Identification of a crystal with the required band gap among crystals of three elements

The band gap is calculated with PBEsol in the unnamed plane-wave code for one candidate at a time, until one of 10 crystals of three elements gives 4.017 eV within 0.200 eV. The table below lists the mean nearest-neighbour distance of every candidate, as obtained in earlier calculations.

```
candidate,structure,mean nearest-neighbour distance (Å)
TiVS4,I4_1md,2.29
SiGe2Pb3,P3m1,2.71
ZrHfO4,P-4m2,2.07
NbNi2Si2,I4/mmm,2.34
Zn3HgS4,P3m1,2.34
MgAl2O4,R3m,1.87
Ti3MoSi4,Pmm2,2.60
ZrTiO4,Pmma,2.01
BaTiSe3,P4mm,2.65
LaAlO3,R-3c,2.02
```

For crystals of three elements, earlier calculations indicate that the band gap is mostly smaller where the mean nearest-neighbour distance is larger. Candidates are selected with this in mind. The search starts with BaTiSe3, for which 0.000 eV is obtained. This is too low, so a crystal with a smaller mean nearest-neighbour distance is taken next: LaAlO3, with 2.02 Å. It gives 3.939 eV. The search among the crystals ends here, since this one fulfils the condition.